We search for the biaxial strain in the (0001) plane that gives Li3Ni3TeO8 (R-3m) a mean nearest-neighbour distance of 2.013 Å within 0.001 Å. The mean nearest-neighbour distance is calculated with SevenNet-0 in SevenNet 0.13.0. Only the settings -2.4, -1.6, -0.8 and 0 % are available for calculation.

The search starts at 0 %, which gives 2.016 Å. The last result was too high. The relevant physical fact is that stretching a crystal usually moves its atoms apart. Accordingly, -0.8 % was chosen next. This run gave 2.012 Å. This result matches the target of 2.013 Å within the tolerance. The search ends here, after two runs.